Target: density of SiGe5N8 (I-4) equal to 5.339 g/cm³, within 0.010 g/cm³. The biaxial strain in the (001) plane needed is found from PBE calculations in VASP. No settings other than -2, -1, 0, +1 and +2 % can be run.

Run 1, at 0 %: 5.294 g/cm³.

Result so far: too low. It is known that stretching a crystal usually lowers its density. Accordingly, -2 % was run next and gave 5.393 g/cm³.

A straight line through the last two runs reaches the target at about -0.9 %. The nearest available setting, -1 %, gives 5.343 g/cm³.

The value is within the tolerance, and the search was stopped here, after three runs.

The table below lists each run described above, in the sequence in which it was made.

| strain (%) | density (g/cm³) |
|---|---|
| 0 | 5.294 |
| -2 | 5.393 |
| -1 | 5.343 |